This experiment searches 10 crystals of space group I-42d for a minimum direct gap of 1.94 eV, with a tolerance of 0.10 eV. The minimum direct gap of each candidate is obtained separately with PBE0 in VASP. The structures used here come from an earlier relaxation carried out with PBEsol. Below is the known mean atomic mass of every candidate.

| candidate | mean atomic mass (u) |
|---|---|
| GaCuTe2 | 97.12 |
| InCuSe2 | 84.08 |
| LiGaTe2 | 82.97 |
| SiO2 | 20.03 |
| ScInN2 | 46.95 |
| GaInN2 | 53.14 |
| LiGaS2 | 35.20 |
| MgCdTe2 | 97.98 |
| InBN2 | 38.41 |
| LiGaSe2 | 58.65 |

Among crystals of space group I-42d, earlier calculations indicate that a higher mean atomic mass usually goes with a smaller minimum direct gap, and the search is guided accordingly.

The search starts with ScInN2, which gives 4.17 eV.

Above target. Next: LiGaTe2, higher mean atomic mass (82.97 u). Result: 3.24 eV.

The result exceeds the target. The next candidate therefore has a higher mean atomic mass: GaCuTe2 (97.12 u), which gives 1.93 eV.

The result matches the target of 1.94 eV, so this crystal is the one looked for, found after three runs.